For Co2Cu4PdPt (P4mm), the pressure is sought at which the mean nearest-neighbour distance comes to 2.528 Å, within 0.006 Å. Each run is a calculation with EAM in LAMMPS. The set of settings at which calculations were possible is limited to 0, 5, 10 and 15 GPa.

The search begins at 0 GPa, where the value obtained is 2.547 Å.

At this stage the result is too high. It is known that pressure usually brings the atoms closer together, and the search therefore moves to 5 GPa. This setting gives 2.517 Å.

No setting satisfies the requirement. The target, 2.528 Å, falls between the results obtained with the neighbouring settings 0 GPa and 5 GPa, and neither is within the tolerance. Setting 5 GPa comes nearest, with 2.517 Å. Interpolating linearly between the two gives approximately 3.2 GPa.